Sought among 10 crystals that contain tin: a formation energy of 0.252 eV/atom, within 0.030 eV/atom. Candidates are calculated one at a time with PET-OMat-S in UPET.

The mean nearest-neighbour distance of the candidates, from earlier calculations:

```
candidate         mean nearest-neighbour distance (Å)
InNiSn (Amm2)                                   2.752
Si6GeSnC4 (Cm)                                  2.012
ZnSnN2 (P-6m2)                                  2.122
V2GeSn (Pmmm)                                   2.665
AlSnTe2 (P4/mmm)                                3.085
YTiSn (P4/nmm)                                  2.982
CuSnTeSe (R3m)                                  2.777
Sn2Pb6Se5S3 (Pm)                                2.945
CoIr3Sn4 (R3)                                   2.717
Si10GeSn (Cm)                                   2.392
```

Among crystals that contain tin, those with a larger mean nearest-neighbour distance have mostly had a lower formation energy in earlier results, which guides the search.

The first candidate, Sn2Pb6Se5S3, gives −0.523 eV/atom.

Below the target, so a smaller mean nearest-neighbour distance is tried next. Si6GeSnC4, at 2.012 Å, gives 0.247 eV/atom.

This crystal is the one looked for, and the search ends here.